Films that contain gallium screened by ionisation energy

Which of 10 films that contain gallium had an ionisation energy of 3.9 eV, to within 0.1 eV, was determined by calculating one candidate at a time with PBE in VASP.

Earlier calculations had already given the mean nearest-neighbour distance of every candidate. These values were as follows.

| candidate | crystal structure | film | mean nearest-neighbour distance (Å) |
|---|---|---|---|
| GaIn2As2P(100) | Imm2 | 4.2 Å | 2.444 |
| MgScGaO4(11-20) | R3m | 5.0 Å | 1.943 |
| GaAuAsP(11-20) | R3m | 5.8 Å | 2.395 |
| AlGa2As2P(010) | Imm2 | 18.0 Å | 2.417 |
| Ga5Sb3As2(11-20) | R3m | 4.3 Å | 2.542 |
| AlGa2N3(010) | Imm2 | 19.1 Å | 1.911 |
| CaGa2Sb2(11-20) | R-3m | 8.7 Å | 2.708 |
| AlGa2SbP2(010) | – | 12 Å, Sb at the surface | 2.396 |
| GaAlN2(11-20) | R3m | 9.5 Å | 1.875 |
| AlGaInP3(010) | Imm2 | 4.0 Å | 2.345 |

Since earlier results for films that contain gallium had mostly paired a larger mean nearest-neighbour distance with a lower ionisation energy, this relation was used to pick the next candidate.

The search started with GaAuAsP(11-20), for which the result was 5.0 eV.

A result that high called for a larger mean nearest-neighbour distance. The next candidate, CaGa2Sb2(11-20), with a mean nearest-neighbour distance of 2.708 Å, gave 3.9 eV.

This was the crystal that had been looked for, and the search ended.